The question was which of these 12 crystals that contain lithium reaches a band gap of 1.1 eV, give or take 0.2 eV. I worked through them one by one with LDA in ABINIT.

From earlier calculations, the mean nearest-neighbour distance of each candidate is already known:

| candidate | mean nearest-neighbour distance (Å) |
|---|---|
| LiInSn (half-Heusler) | 2.8557 |
| LiCdAs (half-Heusler) | 2.6635 |
| LiZnP (half-Heusler) | 2.4234 |
| Li2AuSn (F-43m) | 2.7546 |
| NaLi2Sb (Heusler) | 2.8793 |
| LiTaO3 (P4/mbm) | 2.0251 |
| LiAl2Pt (Heusler) | 2.5897 |
| Li3As (Fm-3m) | 2.5867 |
| LiAgS (half-Heusler) | 2.5206 |
| Li2SeO3 (Cc) | 1.7799 |
| LiCl (rock salt) | 2.4822 |
| Li8GeO6 (P6_3cm) | 1.8510 |

For crystals that contain lithium, previous results suggest that a larger mean nearest-neighbour distance tends to mean a smaller band gap, and I picked candidates accordingly.

The first crystal I calculated was LiAl2Pt, which gave 0.0 eV. That was too low. I tried LiCl next, with a mean nearest-neighbour distance of 2.4822 Å, which is smaller, and found 6.5 eV. The last two points, on a straight line, suggest a mean nearest-neighbour distance of about 2.5715 Å. Among those left, Li3As is nearest with 2.5867 Å. It came out at 1.2 eV. That makes this the crystal I was after, matching 1.1 eV closely enough.